# Screening sulfur-doped crystals that contain selenium for a target change in volume per atom

The goal is to find, among 11 sulfur-doped crystals that contain selenium, a crystal with a change in volume per atom of -0.86 %. A deviation of 0.03 % is accepted. The change in volume per atom of each candidate is computed separately with PET-MAD-S 1.6 in UPET 0.3.1. The table below gives the distance to the site's neighbours of each candidate, taken from earlier calculations.

| candidate | crystal structure | defect | mean distance to neighbours (Å) |
|---|---|---|---|
| Cu3SbSe4 | I-42m | S-doped, cell of 32 atoms | 2.326 |
| MgHgSe2 | P-4m2 | S-doped, cell of 32 atoms | 2.536 |
| OsSe2 | Pa-3 | S-doped, cell of 24 atoms | 2.446 |
| PdTeSe | P3m1 | S-doped, cell of 27 atoms | 2.482 |
| Cu3PSe4 | Pmn2_1 | S-doped, cell of 32 atoms | 2.251 |
| K3BaSe2Cl | P4/mmm | S-doped, cell of 28 atoms | 3.114 |
| Zn2TeSe | P2 | S-doped, cell of 24 atoms | 2.421 |
| ZrSiSe | P4/nmm | S-doped, cell of 24 atoms | 2.676 |
| ZnCd5Hg2Se8 | Cm | S-doped, cell of 32 atoms | 2.567 |
| BaCu2Se2 | I4/mmm | S-doped, cell of 25 atoms | 2.366 |
| Se | Pm-3m | S-doped, cell of 64 atoms | 2.801 |

For sulfur-doped crystals that contain selenium, earlier results link the distance to the site's neighbours and the change in volume per atom. Where the distance to the site's neighbours is larger, the change in volume per atom is mostly larger. This guides the selection.

Candidate one is S-doped BaCu2Se2. Its calculated change in volume per atom is -1.09 %. The value is below the target. The next candidate needs a larger distance to the site's neighbours. S-doped OsSe2 has 2.446 Å and gives -1.01 %. A straight line through the last two results puts the target at a distance to the site's neighbours of about 2.596 Å. Of the crystals left, S-doped ZnCd5Hg2Se8 comes nearest with 2.567 Å, and it gives -0.84 %. This crystal meets the requirement. The search ends after three runs.